Among 10 crystals that contain indium, a crystal with a band gap of 1.52 eV, within 0.06 eV, was sought. Candidates were calculated one after another with rSCAN in VASP. Before these calculations, all structures had been relaxed using PBEsol. The candidates and their known values of mean atomic mass were as follows.

| candidate | mean atomic mass (u) |
|---|---|
| In3SbO6 (R3) | 56 |
| In2AuSn2 (I4/mmm) | 133 |
| Sc2InN3 (Immm) | 41 |
| NbIn2Ni9 (P4/mmm) | 71 |
| In3Cu (R-3m) | 102 |
| Ga5InAs6 (Cm) | 76 |
| Y2In3N5 (I4/mmm) | 59 |
| In3TlN4 (P3m1) | 76 |
| AlIn2Sb2P (P3m1) | 89 |
| ScInN2 (P4/mmm) | 47 |

Since earlier results for crystals that contain indium had mostly paired a higher mean atomic mass with a smaller band gap, this relation was used to pick the next candidate. The search started with NbIn2Ni9, for which the result was 0.00 eV. The value lay below the target. ScInN2, with a lower mean atomic mass of 47 u, was calculated next and gave 1.12 eV. A result that low called for a lower mean atomic mass. The next candidate, Sc2InN3, with a mean atomic mass of 41 u, gave 1.54 eV. This crystal was the one sought, and no further candidates were examined.